Goal: a maximum zone-centre phonon frequency without LO shift of 536 cm⁻¹, within 20 cm⁻¹, among 13 crystals of two elements. Method: PBE in VASP, applied to one candidate after another. For each candidate, earlier calculations provide the volume per atom. These values are collected below.

| candidate | structure | volume per atom (Å³) |
|---|---|---|
| TlF | zinc blende | 29.0 |
| CdSe | rock salt | 23.7 |
| CuO | P4_2/mmc | 11.2 |
| CO2 | P4_32_12 | 7.8 |
| Ga2Au | P4/mmm | 19.4 |
| NbAl3 | I4/mmm | 16.0 |
| IrO2 | rutile | 10.9 |
| AgW4 | I4/mmm | 16.5 |
| Zr3N4 | I-43d | 16.1 |
| AlPd | CsCl type | 14.6 |
| ZrSe2 | fluorite | 24.0 |
| Al2Ge | CdI2 type | 17.4 |
| AlRh | CsCl type | 13.5 |

We know something from earlier results. In crystals of two elements, the maximum zone-centre phonon frequency without LO shift is mostly lower when the volume per atom is larger. The search uses this. The first candidate is TlF. Its maximum zone-centre phonon frequency without LO shift comes out as 137 cm⁻¹. Below the target, so we move to a smaller volume per atom. CdSe (23.7 Å³) yields 82 cm⁻¹. The rule of thumb does not hold for CdSe. Its result moved away from the target. Clearly, the volume per atom is not the only factor. We are below the target. We pick a crystal with a smaller volume per atom. That is NbAl3, with 16.0 Å³, and it gives 350 cm⁻¹. The linear estimate from the last two results is a volume per atom of about 10.7 Å³. Among the remaining candidates, IrO2 is nearest, with 10.9 Å³. The result is 720 cm⁻¹. Drawing a straight line through the last two results gives about 13.4 Å³ for the volume per atom. Of those left, AlRh (13.5 Å³) is nearest: 275 cm⁻¹. Linear estimate from the last two results: volume per atom about 12.0 Å³. Closest remaining candidate CuO (11.2 Å³) gives 525 cm⁻¹. This crystal is the one sought. The search took six runs.